# Target maximum zone-centre phonon frequency without LO shift of LaAlO3 (R-3c): scan over biaxial strain in the (0001) plane

The question was at which biaxial strain in the (0001) plane the maximum zone-centre phonon frequency without LO shift of LaAlO3 (R-3c) would come to 744.85 cm⁻¹, with a tolerance of 2.00 cm⁻¹. Calculations with PBEsol in Quantum ESPRESSO were used to answer it. Calculations were possible only at -0.5, 0, +0.5 and +1 %, so the search was restricted to these settings.

Starting at -0.5 %, the calculation returned 764.16 cm⁻¹.

The first result, obtained at the end of the available range, was too high. Only one direction was left to search, and 0 % was tried next. It gave 753.82 cm⁻¹.

A straight line through the last two runs reached the target at about +0.43 %. The nearest available setting was +0.5 %, which gave 743.59 cm⁻¹.

This was close enough to the target, and we stopped the search at that point.